Among 17 crystals that contain zinc, the search is for a crystal with a maximum zone-centre phonon frequency without LO shift of 141.0 cm⁻¹, allowing 30.0 cm⁻¹. Each candidate's maximum zone-centre phonon frequency without LO shift is computed in turn with CHGNet 0.3.0 in the chgnet package. The following table gives the volume per atom for every candidate, taken from earlier calculations.

```
candidate,volume per atom (Å³)
ZnCdW2O8 (P2),12.445
ZnCdTe2 (P-4m2),32.791
ZnS (rock salt),16.725
ZnCdSiO4 (Pmc2_1),10.309
ZnSeO4 (P2/c),10.590
ZnAl (Pmma),15.798
ZnS (NiAs type),16.780
Ca2Zn3O5 (Immm),12.248
ScZnGaO4 (R3m),11.678
MgZn4CdO6 (P3m1),13.110
TiZnO3 (Imma),10.465
ZnAg (CsCl type),16.145
MgZnCd2O4 (R3m),14.683
LiZnAs (half-Heusler),17.801
ZnCd3Se4 (Pm),28.208
MgZn5Te3Se3 (P3m1),27.171
MgZnMo2O8 (P2),11.427
```

Among crystals that contain zinc, previous calculations indicate that a larger volume per atom usually goes with a lower maximum zone-centre phonon frequency without LO shift. This trend informs which candidate to examine next. The first candidate is ZnCdW2O8, whose maximum zone-centre phonon frequency without LO shift comes out as 826.8 cm⁻¹. Since the value is too high, the next candidate should have a larger volume per atom. ZnCd3Se4, with 28.208 Å³, gives 164.5 cm⁻¹. The result identifies this crystal as the one sought, which concludes the search.